Tuning the strain normal to the plane of BaTiO3 (R3m) by biaxial strain in the (0001) plane

At which biaxial strain in the (0001) plane does the strain normal to the plane of BaTiO3 (R3m) come to 0.74 %, within 0.06 %? Calculations with PBE in VASP answer this. Runs are available only at the following settings: -2.4, -1.2, +1.2 and +2.4 %.

A first run at +2.4 % yields -0.52 %. So far the result is too low. It is known that a crystal that is stretched in a plane usually gets thinner across it, which points the search toward +1.2 %. That run gives -0.30 %. That moved in the right direction, though not far enough. The next run, at -1.2 %, gives 0.37 %. A linear estimate based on the last two runs suggests -2.5 %. Since -2.4 % is the nearest setting available, that is where the next run goes. It gives 0.77 %. That is within the tolerance of the target, so the search ends after four runs in total.

All runs from this section are collected below, in the order in which they were made.

```
strain (%)  normal strain (%)
2.4                     -0.52
1.2                     -0.30
-1.2                     0.37
-2.4                     0.77
```